Goal: the pressure that brings the minimum optical phonon frequency of YB2 (P6/mmm) to 365.7 cm⁻¹, within 1.0 cm⁻¹. Each run is a calculation with PBEsol in VASP 6.6.1. The setup allows runs at 0, 4, 8 and 12 GPa, with no settings in between or beyond these.

The run at 0 GPa comes out at 355.9 cm⁻¹. The value from the first run, taken at an end of the range, was too low. The settings left to try all lie on the same side of it. Of these, 8 GPa is next, with a result of 375.1 cm⁻¹.

Linearly, the last two runs point to about 4.1 GPa. The run at 4 GPa, as close as the settings allow, gives 365.9 cm⁻¹. This lies within the tolerance of the target, so the search ends here.